Which of the crystals that contain iodine meets a target minimum direct gap

Among 10 crystals that contain iodine, one with a minimum direct gap of 1.64 eV, within 0.10 eV, is sought. Each candidate gets a separate PBE calculation in CP2K. The geometries used here were relaxed with PBEsol in an earlier step.

The candidates and their known mean atomic masses:

```
candidate  structure  mean atomic mass (u)
Li3IBr2       I4/mmm                 51.25
RbKPtI6        F-43m                120.12
Cd2As3I         C2/c                 96.08
Ag3IBr2       I4/mmm                101.72
Cs2NaScI6      Fm-3m                109.52
CsRbPb2I6     P4/mmm                139.42
BaSrI2F2      P2_1/m                 86.12
Cs2SnPbI6       P4/m                135.31
CsPbIBr2        Amm2                125.36
K3IBr2        I4/mmm                 67.33
```

For crystals that contain iodine, earlier results show mean atomic mass and minimum direct gap mostly moving in opposite directions. A higher mean atomic mass therefore points to a smaller minimum direct gap. The first candidate is Li3IBr2, with a minimum direct gap of 4.61 eV. Above the target. Next is Cs2NaScI6, whose mean atomic mass is higher at 109.52 u, giving 2.21 eV. Linear estimate: a mean atomic mass of about 123.36 u. Nearest remaining candidate: CsPbIBr2, at 125.36 u, giving 1.62 eV. This is the crystal the search was looking for.